Choosing the biaxial strain in the (001) plane that gives In5As4P (I-4) a wanted minimum direct gap

We look for the biaxial strain in the (001) plane at which In5As4P (I-4) has a minimum direct gap of 0.29 eV. A deviation of up to 0.02 eV is accepted. The calculations use r2SCAN+D3(BJ)-ATM in the unnamed code. Calculations are available only at -2, -1, 0 and +1 %.

A first calculation at 0 % yields 0.33 eV.

The result is above the target. A single run gives no direction. So a second run follows at +1 %, and it gives 0.22 eV.

Between 0 % and +1 % the result passes the target of 0.29 eV. Neither of these neighbouring settings lands within the tolerance. There is no further setting between them. The closest is 0 %, giving 0.33 eV. Linear interpolation places the target at about +0.4 %.